Search over biaxial strain in the (0001) plane for a target volume per atom in TiNbAl2Ru4 (R-3m)

The search described below seeks the biaxial strain in the (0001) plane at which TiNbAl2Ru4 (R-3m) has a volume per atom of 14.32 Å³, within 0.02 Å³, with every run done with r2SCAN in VASP 6.6.1. Runs are available at -1, -0.5, 0, +0.5 and +1 % and at no other settings, which means the setting in question can only be one of these.

A first calculation at 0 % yields 14.23 Å³.

It is known that stretching a crystal usually gives it more volume. With the current value too low, this pointed the search toward +1 %, and the run there gave 14.39 Å³.

Drawing a straight line through the two most recent points puts the target at roughly +0.56 %, and the run at +0.5 %, the nearest available setting, yields 14.31 Å³.

The result is within the tolerance of the target, which concludes the search.